Picking a crystal by its longitudinal speed of sound from among crystals that contain beryllium

I had 11 crystals that contain beryllium and wanted one with a longitudinal speed of sound of 5.1 km/s, give or take 0.2 km/s. Using PBEsol in VASP, I calculated the longitudinal speed of sound for one candidate after another. The table below lists the volume per atom for every candidate, taken from earlier calculations.

```
candidate           volume per atom (Å³)
Be5Pd (F-43m)                      8.784
Be4SO3 (P-43m)                     8.564
BeCdSeS (R3m)                     20.675
BeCd2Se3 (I-4m2)                  24.024
BeCd2Te2S (I-4m2)                 26.747
Zn3BeS4 (P-43m)                   17.869
Ta2Be (I4/mcm)                    14.466
BeCl2 (P3_121)                    20.486
Be4CdSe3S2 (I-4m2)                17.641
ZnBeTe2 (P3m1)                    24.980
Be2Cd2TeSe3 (P3m1)                23.686
```

Earlier results offer a useful hint for crystals that contain beryllium. Those with a larger volume per atom mostly have a lower longitudinal speed of sound, so I chose with that in mind.

The search opens with Be2Cd2TeSe3, whose longitudinal speed of sound turns out to be 4.0 km/s. Falling short of the target, I turned to a crystal with a smaller volume per atom, BeCl2 at 20.486 Å³. It gives 4.4 km/s. Fitting a straight line to the last two results suggests a volume per atom of about 14.886 Å³. The nearest remaining candidate, Ta2Be with 14.466 Å³, gives 5.0 km/s. That meets the target of 5.1 km/s, so this crystal is the one.